Target: a mean nearest-neighbour distance of 2.3912 Å, within 0.0020 Å, for Al2InP3 (Cmc2_1). Setting varied: biaxial strain in the (001) plane. Method: GFN1-xTB in tblite. Only the settings -2.25, -1.5, -0.75 and 0 % can be computed.

A first calculation at 0 % returns 2.4176 Å. It is known that stretching a crystal usually moves its atoms apart. The value so far is too high, so the search continues with −0.75 %, which yields 2.4075 Å. The linear estimate from the last two runs is about −1.96 %. The closest setting available is −2.25 %, which gives 2.3873 Å. The target sits between the runs at −2.25 % and −0.75 %. The run at −1.5 % in between gives 2.3972 Å. No setting meets the tolerance. The results for −2.25 % and −1.5 % bracket the target of 2.3912 Å, but neither lies within tolerance. The closest is −2.25 %, at 2.3873 Å. A straight line between the two results reaches 2.3912 Å at about −1.95 %.